Finding the share of Cl replaced by F that sets the shear modulus of KCl (rock salt)

The target is a shear modulus of 12.5 GPa for KCl (rock salt), with a tolerance of 0.4 GPa. The share of Cl replaced by F is varied, and each setting is calculated with PBEsol in Quantum ESPRESSO 7.5. Only the values 0, 25, 50, 75 and 100 % can be sampled in the calculations.

The first run, at 25 %, gives 11.1 GPa. The result is below the target. A single run cannot show the direction, so the next run is at 0 %. It gives 10.2 GPa.

A straight line through the last two runs reaches the target at about 64 %. The nearest available setting is 75 %, which gives 14.6 GPa. The last two runs, joined by a straight line, point to about 39 %. At 50 %, the nearest available setting, the result is 12.4 GPa. The value is within the tolerance. No further runs are needed. The search took four runs.